Search over pressure for a target lattice parameter b of SiGe2SnO8 (Imm2)

Target: lattice parameter b of SiGe2SnO8 (Imm2) equal to 6.31 Å, within 0.01 Å. The pressure needed is found from MACE-MPA-0 calculations in MACE. Runs are possible only at the following settings: 0, 4, 8 and 12 GPa.

The search begins at 0 GPa, which gives 6.44 Å. Result so far: too high. It is known that pressure usually shortens the lattice parameters. Accordingly, 8 GPa was run next and gave 6.34 Å. The last two runs, joined by a straight line, put the target near 10.4 GPa. At 12 GPa, the nearest available setting, 6.30 Å is obtained. This is within the tolerance, and the search ends.